This search targets a density of 5.694 g/cm³ (within 0.030 g/cm³) for ZnCdF4 (Cmmm), varying the pressure. All runs use PBEsol in GPAW 26.7.0. Runs can be performed at 0, 3, 6, 9 and 12 GPa, but not at any intermediate setting.

Starting at 6 GPa, we obtain 5.554 g/cm³. The value we have is too low, and pressure raises the density. This places the next run at 9 GPa, which returns 5.679 g/cm³. This is within the tolerance, so the search ends here after two runs.